Using VASP 6.6.1 with rev-vdW-DF2, we change the biaxial strain in the (001) plane for Mn2P2Se3S3 (Cm) until its density lies within 0.01 g/cm³ of 3.97 g/cm³. Calculations are limited to the settings -1.5, -1, -0.5 and 0 %.

Starting point: -0.5 %, giving 3.91 g/cm³. The current result is too low. Because stretching a crystal usually lowers its density, the step goes to -1.5 %. It gives 3.97 g/cm³. That meets the target 3.97 g/cm³ within the tolerance. Search complete after two runs.